### Finding the right lattice parameter a among crystals with the rock-salt structure

To find which of 10 crystals with the rock-salt structure reached a lattice parameter a of 3.64 Å, within 0.07 Å, candidates were calculated singly with LDA in VASP.

Before the search, the mean atomic mass was on hand for all candidates:

| candidate | mean atomic mass (u) |
|---|---|
| CsI | 129.9 |
| FeO | 35.9 |
| PtRh | 149.0 |
| NbN | 53.5 |
| CoH | 30.0 |
| RuBi | 155.0 |
| PbS | 119.6 |
| GaSb | 95.7 |
| YN | 51.5 |
| HgS | 116.3 |

For crystals with the rock-salt structure, earlier results suggested that a higher mean atomic mass usually meant a larger lattice parameter a, so the search followed that lead.

The first candidate was PbS, with a lattice parameter a of 5.85 Å. Too high, and the search moved to a lower mean atomic mass, choosing CoH (30.0 u), which gave 3.61 Å. The match was close enough to 3.64 Å, and the search among the crystals ended with this one.